**Adjusting biaxial strain in the (11-20) plane to reach a chosen strain normal to the plane in GaN (wurtzite)**

Goal for GaN (wurtzite): find the biaxial strain in the (11-20) plane that gives a strain normal to the plane of −0.9 %, to within 0.1 %. Runs are done in VASP 6.6.1 at the PBEsol level. The available settings are -1.6, -0.8, +0.8 and +1.6 %, and no others can be run.

Starting at −1.6 %, the calculation gives 1.1 %.
Current value too high. As a crystal that is stretched in a plane usually gets thinner across it, +0.8 % is the setting to try now. It gives −0.5 %.
A straight line through the last two runs reaches the target at about +1.40 %. The nearest available setting is +1.6 %, which gives −0.9 %.
Target reached, and the search ends after three runs.